Among 11 crystals of space group P1, one with a transverse speed of sound within 0.1 km/s of 3.9 km/s is sought. Calculations are performed with MACE-MPA-0 in MACE for a single candidate at a time. Values of the volume per atom from earlier calculations are listed below for all candidates.

| candidate | volume per atom (Å³) |
|---|---|
| La8Se3S5O4 | 23.5 |
| ZrTi2Si3O12 | 16.8 |
| Na3AgGe2S6 | 25.0 |
| ScGa11Ge6O30 | 11.6 |
| SiGeS3O | 22.4 |
| MgZn3Cd2O6 | 13.8 |
| GaIn5As4N2 | 23.1 |
| SiGe3N4O2 | 13.7 |
| Cs4Na3LiSi2O8 | 18.6 |
| Al5InWO12 | 10.0 |
| GaInAg2TeSe3 | 28.9 |

The choice of candidates is guided by earlier results for crystals of space group P1, in which a larger volume per atom mostly accompanies a lower transverse speed of sound.

For ZrTi2Si3O12, the first candidate, the transverse speed of sound comes out as 2.1 km/s. The value is below the target. A smaller volume per atom is therefore sought, and Al5InWO12 (10.0 Å³) is calculated next, giving 3.8 km/s. The search among the crystals is therefore complete, with this crystal meeting the target of 3.9 km/s.